Using pressure to adjust the lattice parameter c of CsAgO (I4/mmm)

The goal is a lattice parameter c of 6.0167 Å for CsAgO (I4/mmm), with a tolerance of 0.0100 Å. We vary the pressure and calculate each case with PBEsol in VASP. The choice is restricted. Runs are possible at 0, 2, 4 and 6 GPa, and not at values in between.

The search begins at 0 GPa, and this run gives 6.1444 Å. Here the result is too high. Since pressure usually shortens the lattice parameters, we can tell where to look rather than guess. The next run uses 2 GPa, and it yields 6.0236 Å. This meets the target of 6.0167 Å within the tolerance. The search took two runs.